## Finding a crystal with a target maximum zone-centre phonon frequency without LO shift among crystals of space group P-6m2

Among 10 crystals of space group P-6m2, we want one with a maximum zone-centre phonon frequency without LO shift of 266.2 cm⁻¹, give or take 10.0 cm⁻¹. The calculations use rVV10 in the unnamed code and treat one candidate per run. The following table gives the bulk modulus for each candidate, as obtained in earlier calculations.

| candidate | bulk modulus (GPa) |
|---|---|
| TaNbS4 | 52.9 |
| NbWS4 | 57.1 |
| WMoS4 | 58.8 |
| NbSbS4 | 43.8 |
| TiMo3S8 | 55.0 |
| Ti3WTe8 | 36.3 |
| GaBP2 | 49.6 |
| WMoTe2Se2 | 45.7 |
| TiMo3Se8 | 47.7 |
| W3MoO8 | 110.1 |

Earlier results for crystals of space group P-6m2 show that those with a higher bulk modulus mostly have a higher maximum zone-centre phonon frequency without LO shift. This guides which candidate to try next.

For the first candidate, WMoTe2Se2, the calculation gives 277.9 cm⁻¹. Too high, so we choose a lower bulk modulus. The next candidate is NbSbS4 (43.8 GPa), which gives 356.4 cm⁻¹. The result for NbSbS4 moved away from the target, against the rule of thumb, so the bulk modulus is not all that counts. The search goes on. Since the value is too high, we pick Ti3WTe8, whose bulk modulus is lower at 36.3 GPa. The calculation gives 263.7 cm⁻¹. Since this matches 266.2 cm⁻¹ within the tolerance, the search ends with this crystal.